Calculations with r2SCAN in VASP 6.6.1 determine at which pressure the minimum direct gap of ZnSiN2 (Pna2_1) reaches 4.488 eV within 0.030 eV. Computations were restricted to 0, 5, 10, 15 and 20 GPa.

At 5 GPa, the first run yields 4.354 eV. This falls short of the target, and a single point does not show which way to move. A run at 0 GPa gives 4.192 eV. A linear estimate from the last two runs puts the target at about 9.1 GPa. The nearest setting available is 10 GPa, which gives 4.500 eV. This lies within tolerance, so the search stops after three runs.